Using VASP with r2SCAN+D3(BJ), we vary the thickness of a film with (110) faces for AlN (zinc blende) until its band gap comes to 3.25 eV, within 0.01 eV. The crystal structures had been relaxed with r2SCAN before these calculations. Calculations can be done at 6.2, 9.3, 12.4 and 15.5 Å only, which sets the resolution of the answer.

A first run at 9.3 Å yields 3.16 eV. This is too low, and one run does not show which way to go. A second run at 6.2 Å gives 3.01 eV. The last step went the wrong way, so the next run is at 12.4 Å, on the other side. It gives 3.25 eV. With this, the target is met and the search is complete.